## Search among crystals of space group P-43m that contain carbon for a target mean nearest-neighbour distance

Using SevenNet-0 in SevenNet, we calculate the mean nearest-neighbour distance of 9 crystals of space group P-43m that contain carbon one by one until one reaches 2.29 Å within 0.03 Å. Each candidate's mean atomic mass is known beforehand:

\begin{tabular}{lr}
\hline
candidate & mean atomic mass (u) \\
\hline
GeSn4C3 & 73 \\
SiGe3C4 & 37 \\
Si4Ge3C & 43 \\
GeC7 & 20 \\
Ge3Sn4C & 88 \\
GePb4C3 & 117 \\
Ge3C5 & 35 \\
ZrSn3C4 & 62 \\
Si4GeC3 & 28 \\
\hline
\end{tabular}

For crystals of space group P-43m that contain carbon, earlier results link a higher mean atomic mass mostly to a larger mean nearest-neighbour distance. The next candidate is chosen accordingly.

The first calculation, for Si4GeC3, gives 1.99 Å. The value falls short, so we choose a higher mean atomic mass. ZrSn3C4, with 62 u, gives 2.20 Å. A linear estimate from the last two results places the target near a mean atomic mass of 77 u. The closest remaining candidate is GeSn4C3, at 73 u, which gives 2.27 Å. With the target, 2.29 Å, met, this is the crystal sought. The search ends after three runs.